The question is at which pressure the lattice parameter a of Nb4MoN5 (R-3m) reaches 3.068 Å, within 0.003 Å. I answer it with PBEsol calculations in the unnamed code. I can run the calculation at 0, 5, 10 and 20 GPa and at no other setting.

The first run, at 0 GPa, gives 3.097 Å.

Status: the value is too high. From physics, pressure usually shortens the lattice parameters. I therefore ran 5 GPa next, which returned 3.083 Å.

The straight line through the last two results meets the target at about 10.4 GPa. At 10 GPa, the closest setting, the result is 3.069 Å.

This value is acceptable, and I stopped the search.